To establish the biaxial strain in the (100) plane that gives NbTe4 (P4/mcc) a strain normal to the plane of -0.25 % (tolerance 0.06 %), a series of r2SCAN calculations was performed with VASP 6.6.1. Runs are available at -1.5, -0.75, +0.75 and +1.5 % and at no other settings.

An initial calculation at +1.5 % returned -0.50 %.

It is known that a crystal that is stretched in a plane usually gets thinner across it. With the current value too low, the search moved to +0.75 %, where the result was -0.29 %.

The result is within the tolerance, and no further runs were needed. In total the search took two runs.